### Screening crystals that contain caesium by formation energy

Among 13 crystals that contain caesium, we look for a formation energy of -2.39 eV/atom within 0.07 eV/atom, computing each candidate with PBE in VASP.

We take the volume per atom of each candidate from earlier calculations and collect it in the table below.

| candidate | structure | volume per atom (Å³) |
|---|---|---|
| Cs2VP2 | Ibam | 34.80 |
| Cs2RbPb3I9 | P-3m1 | 52.16 |
| CsHgF3 | cubic perovskite | 20.41 |
| Cs2Al2S3O | R-3m | 28.65 |
| Cs2TiAsP | Immm | 50.98 |
| CsYCdTe3 | Cmcm | 39.13 |
| CsK3I2Br2 | I4/mmm | 46.69 |
| Cs2Ni3Se4 | Fmmm | 28.51 |
| CsRbHfF6 | P3m1 | 19.68 |
| Cs2AlCuCl6 | Fm-3m | 25.74 |
| CsLi6BiO6 | R-3m | 11.56 |
| CsZr2InO6 | P4/mmm | 14.64 |
| Cs6ZnSe4 | P6_3mc | 42.44 |

Earlier results indicate that, among crystals that contain caesium, the formation energy is mostly higher when the volume per atom is larger. We let this guide the search.

For Cs2AlCuCl6, the first candidate, we obtain a formation energy of -1.48 eV/atom. Too high. Next comes CsZr2InO6, with a smaller volume per atom of 14.64 Å³. We obtain -2.35 eV/atom. That is within the tolerance, so the search has found its crystal.